A survey of crystals that contain silicon in search of a wanted mean nearest-neighbour distance

To find a crystal among 12 crystals that contain silicon whose mean nearest-neighbour distance is 2.617 Å, within 0.030 Å, we run r2SCAN+D3(BJ) calculations in GPAW for one candidate at a time. Below we list the mean atomic mass of all candidates, which is already known.

| candidate | structure | mean atomic mass (u) |
|---|---|---|
| Be2Si | antifluorite | 15.37 |
| SiS2 | P4_2/nmc | 30.74 |
| CdSiN2 | P-6m2 | 42.13 |
| Cs2SiF6 | Fm-3m | 45.32 |
| Si3GeC4 | P-43m | 25.62 |
| SiBiTe3 | P-31m | 123.97 |
| Si5Ge4C3 | P3m1 | 38.91 |
| SiC | P6_3mc | 20.05 |
| Si3GeC2O4 | C2 | 24.49 |
| GeSiC2 | P-6m2 | 31.18 |
| CdAu2SiTe4 | I-42m | 130.60 |
| SiPbAs2 | R3m | 96.28 |

The choice is guided by a trend seen in earlier results for crystals that contain silicon: a higher mean atomic mass mostly comes with a larger mean nearest-neighbour distance.

1. The search opens with SiC, whose mean nearest-neighbour distance is 1.882 Å.
2. This is too low, so we turn to a crystal with a higher mean atomic mass: SiBiTe3, with 123.97 u. It gives 2.605 Å.

This is the crystal we wanted, and the search ended after two runs.